This memo tracks a search: for ZnS (zinc blende), what biaxial strain in the (111) plane brings the band gap to 2.656 eV within 0.008 eV? Each run uses r2SCAN in VASP 6.6.1. The choice is restricted to the settings we can actually run, which are -1, -0.5, 0, +0.5 and +1 %.

First up is 0 %, giving 2.719 eV. Too high so far. One run is not enough to know which way to go, so a second one at -0.5 % follows, giving 2.734 eV. That moved away from the target, so we switch to the other side and try +0.5 %. Result: 2.656 eV. Good enough: it is inside the tolerance band around 2.656 eV, so no further runs are needed.